## Searching crystals that contain magnesium for a target effective electron mass

This search looks for an effective electron mass of 0.47 mₑ, within 0.01 mₑ, among 12 crystals that contain magnesium, calculating one candidate at a time with r2SCAN+D3(BJ)-ATM in the unnamed plane-wave code.

The minimum direct gap of every candidate is known from earlier calculations:

| candidate | structure | minimum direct gap (eV) |
|---|---|---|
| Mg2Zn2CdSe5 | Imm2 | 2.0 |
| MgHfSi2O7 | C2 | 5.5 |
| Mg4Zn3O7 | C2/m | 3.7 |
| MgZnO2 | P-3m1 | 2.7 |
| NaMgGaO3 | C2/c | 3.1 |
| Mg3CdSiSnO8 | R3m | 2.7 |
| CaMg2ZnCd2S6 | Cm | 2.7 |
| MgCdCl4 | C2/m | 4.8 |
| SrMgO2 | P4/mmm | 2.7 |
| MgZnSe2 | Pmc2_1 | 2.6 |
| MgCl2 | R-3m | 6.5 |
| MgGeN2 | I-42d | 3.2 |

Within crystals that contain magnesium, earlier results indicate that the effective electron mass is mostly larger where the minimum direct gap is larger. This guides which candidate comes next. The search starts with CaMg2ZnCd2S6, which gives 0.25 mₑ. The value falls short of the target, which points to a larger minimum direct gap. MgCdCl4, with 4.8 eV, gives 0.47 mₑ. With this result, the crystal sought is found after two runs.